We search 8 films that contain scandium for one with a band gap of 3.51 eV, give or take 0.10 eV, running PBEsol in CP2K for one candidate at a time.

Below, the table gives each candidate with its mean nearest-neighbour distance from earlier calculations.

```
candidate       crystal structure                     film  mean nearest-neighbour distance (Å)
LiScO2(001)              P4_12_12                    8.2 Å                                1.923
YScC(11-20)                     –   7 Å, Sc at the surface                                2.195
YSc4N5(100)                  C2/m                    9.3 Å                                2.092
LuScO3(001)                  C2/m                   11.7 Å                                2.101
Lu3Sc2Se5(110)                  –  10 Å, Sc at the surface                                2.682
Sc2GeTe4(100)               I-4m2                    5.9 Å                                2.777
Sc5AlN6(10-10)               P31m                    5.4 Å                                2.017
YScAs2(110)                P4/mmm                    5.6 Å                                2.743
```

Within films that contain scandium, earlier results show that a larger mean nearest-neighbour distance mostly means a smaller band gap. The search relies on this rule for these crystals only.

Lu3Sc2Se5(110) goes first, with a band gap of 0.00 eV.

Since the value is too low, we try LiScO2(001), which has a smaller mean nearest-neighbour distance (1.923 Å). Result: 3.52 eV.

That matches 3.51 eV, and the search ends with this crystal after two runs.